We seek the pressure at which the mean nearest-neighbour distance of TiPbSO2 (P4mm) comes to 2.1220 Å, within 0.0010 Å. Each run is a calculation with PW91 in GPAW. The settings open to calculation are 0, 5, 10 and 20 GPa.

Starting at 0 GPa, we obtain 2.1538 Å.

The value so far is too high. It is known that pressure usually brings the atoms closer together. The next setting is therefore 5 GPa, on the side this points to. It gives 2.1349 Å.

The last two runs define a straight line. It meets the target at roughly 8.4 GPa, so the next run is at 10 GPa. The value is 2.1257 Å.

The value moved toward the target without reaching it. We therefore go on to 20 GPa, which yields 2.1191 Å.

The settings 10 GPa and 20 GPa are neighbours in the list of those available. The target of 2.1220 Å lies between their results. Neither result falls within the tolerance. The closer of the two is 20 GPa, with 2.1191 Å. A straight line between the two results reaches the target at about 15.6 GPa.